The task is to find the biaxial strain in the (0001) plane at which ZnS (P6_3mc) has an in-plane stress of 1.2 GPa, to within 0.2 GPa. The calculations use PET-OMat-S+D3(BJ) in UPET 0.3.1. The data set covers the settings -1.6, -0.8, +0.8 and +1.6 % and no others.

A first calculation at +1.6 % yields 2.4 GPa.

Because more stretching needs more tensile stress, a result that is too high tells us which side to search on. The next run uses -0.8 % and gives -1.3 GPa.

The last two results, joined by a straight line, reach the target at about +0.82 %. Taking the nearest available setting, +0.8 %, gives 1.2 GPa.

This is close enough to 1.2 GPa to stop, after three runs in total.

The following table gathers the runs from the text above, kept in the order in which they were done.

```json
[
  {"strain (%)": 1.6, "in-plane stress (GPa)": 2.4},
  {"strain (%)": -0.8, "in-plane stress (GPa)": -1.3},
  {"strain (%)": 0.8, "in-plane stress (GPa)": 1.2}
]
```